For ZrS2 (CdI2 type), the strain along [1-100] under uniaxial stress is to be found at which the reflectance at 589 nm comes to 43.8 %, with a tolerance of 0.1 %. The runs are done with LDA in Elk 10.4.9. Prior to these calculations, the structures were relaxed with HSE06+D3. Runs may be carried out at 0, +0.5, +1 and +1.5 %, and at no other settings.

The first run is made at 0 %, and 44.8 % is obtained. Too high a value was returned by the first run, made at an extreme setting. This left settings on a single side, of which +0.5 % was taken next. It gave 44.3 %.

A straight line through the last two runs reaches the target at about +1.00 %. The nearest available setting, +1 %, gives 43.8 %. The target of 43.8 % is reached within the tolerance. No further settings were tried.